We search 10 crystals that contain selenium for a crystal with a mean nearest-neighbour distance of 2.3788 Å, accepting deviations up to 0.0080 Å. Each candidate is calculated separately with PET-MAD-S 1.6+D3(BJ) in UPET.

Already available for every candidate is the mean atomic mass, listed in the following table.

| candidate | structure | mean atomic mass (u) |
|---|---|---|
| ZrHf3Te3Se5 | Pm | 117.03 |
| InSe | Pnnm | 96.90 |
| Cd2Hg2Te3Se | R3m | 135.97 |
| Hf3Se2S4 | P3m1 | 91.29 |
| In4TeSe2S | R3m | 97.11 |
| In4Te2SeS | Pm | 103.19 |
| W2TeSe3 | P2_1/m | 122.03 |
| Sb4Te2SeS3 | Pm | 91.74 |
| BiSb2AsTe5Se | Cm | 124.44 |
| Zn3Se2S | P3m1 | 64.36 |

Earlier results for crystals that contain selenium show that those with a higher mean atomic mass mostly also have a larger mean nearest-neighbour distance, and this guides the choice of the next candidate.

The search starts with Sb4Te2SeS3, whose mean nearest-neighbour distance is calculated to be 2.6746 Å.

Since the result lies above the target, we turn to a crystal with a lower mean atomic mass, namely Zn3Se2S at 64.36 u. It gives 2.3787 Å.

The crystal therefore matches the target within the tolerance and is the one the search was looking for.